The aim is to find the strain along [100] under uniaxial stress at which KCuMoN2 (P-4m2) has a volume per atom of 16.806 Å³, within 0.005 Å³. The volume per atom is calculated with PBE in VASP. For this search, runs are limited to -1.5, -1, -0.5 and 0 %.

A first calculation at 0 % gives 16.843 Å³. −0.5 % is chosen next because the value so far is too high and stretching a crystal usually gives it more volume. It gives 16.808 Å³. With this result inside the tolerance of the target, the search is complete.